### Biaxial strain in the (001) plane as a control parameter for the mean nearest-neighbour distance of Al3AsN2 (I-4m2)

This section determines the biaxial strain in the (001) plane at which the mean nearest-neighbour distance of Al3AsN2 (I-4m2) equals 2.024 Å to within 0.001 Å, using r2SCAN calculations in the unnamed code. Calculations can be carried out only at -1.5, -0.75, 0, +0.75 and +1.5 %.

At 0 %, the first calculation yields 2.020 Å. The current value is too low. It is known that stretching a crystal usually moves its atoms apart. The search therefore moves to +1.5 %, which yields 2.028 Å. Linear estimation from the last two results places the target near +0.75 %. The closest setting available is +0.75 %, where the value is 2.024 Å. The result is within the tolerance, so the search is complete after three runs.